The question here is which biaxial strain in its plane gives TaS2 (single layer) a mean nearest-neighbour distance of 2.477 Å, within 0.001 Å. It is answered by a series of PBEsol calculations in VASP. Calculations are available only at the settings 0, +0.75, +1.5 and +3 %.

A first calculation at 0 % gives a value of 2.459 Å. It is established that stretching a crystal usually moves its atoms apart. Since the value so far is too low, the search moved to +0.75 %, where the calculation gave 2.463 Å. A straight line fitted to the previous two runs crosses the target at about +3.37 %. The next calculation uses the closest available setting, +3 %, and yields 2.477 Å. This is close enough to the target of 2.477 Å, and the search stops.

Each run mentioned above appears in the table below, listed in the order of its calculation.

<table>
<tr><th>strain (%)</th><th>mean nearest-neighbour distance (Å)</th></tr>
<tr><td>0</td><td>2.459</td></tr>
<tr><td>0.75</td><td>2.463</td></tr>
<tr><td>3</td><td>2.477</td></tr>
</table>